Which of 11 crystals that contain cadmium has a density of 5.08 g/cm³, within 0.09 g/cm³? I calculated the density with RPBE+D3 in VASP, one candidate at a time.

The mean atomic mass of each candidate is already known and is listed below.

| candidate | structure | mean atomic mass (u) |
|---|---|---|
| Cd3HgS4 | P-43m | 83.26 |
| MgZn2CdTe4 | Pm | 97.23 |
| Al2CdTe4 | I-4 | 96.68 |
| ZnCdSiS4 | Imma | 47.73 |
| AlGaCdTe4 | I-4 | 102.79 |
| MgZn2CdS4 | Pm | 49.46 |
| Cd3HgSe4 | P-43m | 106.71 |
| Cd3HgTe4 | P-43m | 131.03 |
| MgZn2CdSe4 | Pm | 72.92 |
| CdSe | wurtzite | 95.69 |
| CdCl2 | R-3m | 61.10 |

For crystals that contain cadmium, earlier results indicate that a higher mean atomic mass mostly goes with a higher density, and I chose the candidates with this in mind. A first run for AlGaCdTe4 gives 5.20 g/cm³. That is too high, so I turned next to a crystal with a lower mean atomic mass: MgZn2CdTe4, whose mean atomic mass is 97.23 u. It gives 5.09 g/cm³. This is the crystal sought, with a value that matches 5.08 g/cm³ within the tolerance.